Calculations with HSE06@PBE in GPAW 26.7.0 are used to find the strain along [100] under uniaxial stress that brings the band gap of AlGa3O6 (Cm) to 4.364 eV within 0.006 eV. The crystal structures used here had previously been relaxed with PBEsol. Only the following settings can be evaluated: 0, +1.2, +2.4 and +3.6 %.

An initial run is made at 0 % and gives 4.486 eV. The opening run was placed at the end of the range and returned a value above the target. This leaves candidate settings on one side only. The run at +1.2 % follows and yields 4.447 eV. A straight line through the last two runs reaches the target at about +3.8 %. The nearest available setting is +3.6 %, which gives 4.367 eV. This meets the tolerance, and the search is complete after three runs.